For Cs4Sb3P3 (Cm), the lattice parameter b is to be brought to 11.138 Å, within 0.008 Å, by choice of share of P replaced by As. Each run is a calculation with PBE in VASP 6.6.1. The set of settings for which results can be obtained is limited to 0, 33.3, 66.7 and 100 %.

First run: 33.3 %, result 11.020 Å.
Too low. To find the direction, a second run follows at 66.7 %, with the result 11.094 Å.
A line through the last two points meets the target at about 87 %. The run at 100 %, the nearest setting, yields 11.143 Å.
The deviation from the target 11.138 Å is within the tolerance. The search ends here.